Tuning the band gap of NaGaTe2 (I4/mcm) through the thickness of a film with (101) faces

It is to be determined at which thickness of a film with (101) faces a band gap of 0.68 eV ± 0.02 eV is obtained for NaGaTe2 (I4/mcm). PBEsol calculations are run in GPAW for this. Only the settings 7.8, 10.4, 13 and 15.5 Å can be used for the runs.

A starting run at 13 Å yields 0.83 eV.

The result is too high, and the direction cannot be told from a single run. At 15.5 Å, 0.67 eV is then found.

The result lies close enough to the target, and no further runs are needed. In total, two runs were made.